**Selection by shear modulus within a set of crystals of space group R-3m**

Among 10 crystals of space group R-3m, which one has a shear modulus of 98.35 GPa? The tolerance is 5.00 GPa. Candidates are calculated one after another with PET-OMAD-S in UPET 0.3.1. The candidates and their mean nearest-neighbour distances, known from earlier calculations, are shown in the table below.

```json
[
  {"candidate": "Hf2AsC", "mean nearest-neighbour distance (Å)": 2.418},
  {"candidate": "LuY2B6", "mean nearest-neighbour distance (Å)": 2.120},
  {"candidate": "RbLaS2", "mean nearest-neighbour distance (Å)": 3.013},
  {"candidate": "TiNb2B6", "mean nearest-neighbour distance (Å)": 1.971},
  {"candidate": "In2SbP", "mean nearest-neighbour distance (Å)": 2.810},
  {"candidate": "TlSbTe2", "mean nearest-neighbour distance (Å)": 3.131},
  {"candidate": "LuTlSe2", "mean nearest-neighbour distance (Å)": 2.913},
  {"candidate": "KTlO2", "mean nearest-neighbour distance (Å)": 2.418},
  {"candidate": "Hf2SiC", "mean nearest-neighbour distance (Å)": 2.396},
  {"candidate": "AgInTe2", "mean nearest-neighbour distance (Å)": 2.947}
]
```

Earlier results indicate a rule for crystals of space group R-3m. Those with a larger mean nearest-neighbour distance mostly show a lower shear modulus. The search relies on this rule.

1. Candidate one is TiNb2B6. Its calculated shear modulus is 206.91 GPa.
2. The value is above the target. The next candidate needs a larger mean nearest-neighbour distance. In2SbP has 2.810 Å and gives 22.95 GPa.
3. The value is below the target. The next candidate needs a smaller mean nearest-neighbour distance. Hf2AsC has 2.418 Å and gives 100.30 GPa.

The tolerance is met by this crystal. The search took three runs in total.